**Identification of a crystal with a specified elastic constant C44 among crystals with the antifluorite structure**

Calculations with PBEsol in Quantum ESPRESSO were run one candidate at a time to find which of 10 crystals with the antifluorite structure gives an elastic constant C44 of 7.14 GPa within 1.00 GPa. The mean nearest-neighbour distance of each candidate was already known from earlier calculations and is listed below.

```
candidate  mean nearest-neighbour distance (Å)
Rb2O                                     2.896
Zn2C                                     2.220
K2Pt                                     3.219
Ga2Pt                                    2.564
Ga2Hg                                    2.764
Rb2S                                     3.310
Na2Se                                    2.936
Al2Pd                                    2.549
Na2S                                     2.817
Ga2Pd                                    2.553
```

The candidates were ordered using a trend found in earlier results for crystals with the antifluorite structure: those with a larger mean nearest-neighbour distance mostly had a lower elastic constant C44. A first calculation for Ga2Pt returned 29.21 GPa. To bring the value down, a larger mean nearest-neighbour distance was needed. Na2Se, at 2.936 Å, was calculated and returned 15.07 GPa. Drawing a straight line through the last two points gave a mean nearest-neighbour distance of about 3.145 Å. K2Pt, with 3.219 Å, was nearest among those left and yielded 6.71 GPa. This crystal matched the requirement, and the search ended after three runs.